**Adjusting biaxial strain in the (001) plane to reach a chosen electronic permittivity in HgH4C4N2Cl2 (C2/m)**

Goal: an electronic permittivity of 3.555 (within 0.010) for HgH4C4N2Cl2 (C2/m), to be reached by adjusting the biaxial strain in the (001) plane. All runs used PBE+D3(BJ) in VASP 6.6.1. Runs were possible only at -1.6, -0.8, 0, +0.8 and +1.6 %.

Started at +1.6 %. Result: 3.469.

The first run had used a setting at one end of the range, and its result was too low. Only settings on one side were left, so +0.8 % came next. It gave 3.522.

Fitting a straight line to the last two runs gave about +0.30 %. The closest setting on hand, 0 %, was run next and gave 3.575.

The search ended without a match. The target, 3.555, lay between the results for 0 % and +0.8 %, two neighbouring settings, yet both missed it by more than the tolerance. 0 % came closest at 3.575. Linear interpolation put the target at roughly +0.30 %.